This section follows a search among 9 crystals that contain tellurium for a band gap of 2.07 eV, within 0.05 eV, in which the candidates are calculated one at a time with r2SCAN in the unnamed code.

The formation energy of each candidate is already known from earlier calculations and is listed in the following table.

| candidate | formation energy (eV/atom) |
|---|---|
| Lu3Sc5Te (P-62m) | −0.33 |
| NaGa2AgTe4 (I-4) | −0.51 |
| MgNi5Te6 (P-31m) | −0.18 |
| HfTiTe4 (P-4m2) | −0.49 |
| Zn5TeSeS3 (R3m) | −0.83 |
| Th2TeN2 (I4/mmm) | −2.09 |
| MgHg2Te3 (P3m1) | −0.48 |
| Zn2Hg2TeSe2S (P3m1) | −0.46 |
| Cd6TeS5 (C2) | −0.77 |

Earlier results for crystals that contain tellurium show that those with a higher formation energy mostly have a smaller band gap. This guides the choice among the candidates.

Taking MgHg2Te3 as the first candidate, we obtain a band gap of 0.22 eV.

As the last result is too low, we move to Th2TeN2, whose formation energy is lower at −2.09 eV/atom, and obtain 2.04 eV.

This is the crystal that was sought, and the search ends here.